The question now is at which strain along [010] under uniaxial stress the Fermi velocity of Fe2NiPt (P2/m) reaches 3.230 ×10⁵ m/s, to within 0.020 ×10⁵ m/s. I answer it with WC calculations in SIESTA. These values rest on structures that had already been relaxed, using PBE rather than the present method. I can only run the calculation at -1.5, 0, +1.5 and +3 %, so I will restrict the search to these settings.

The first run, at 0 %, gives 3.117 ×10⁵ m/s. The value is too low. With only one run I cannot yet tell in which direction to move, so I make a second run at +1.5 %, which gives 3.002 ×10⁵ m/s.

From a straight line through the two latest points I estimate about -1.5 %. So I run at -1.5 %, the nearest setting available, and find 3.236 ×10⁵ m/s. The result lies within the tolerance of the target, so I am done after three runs.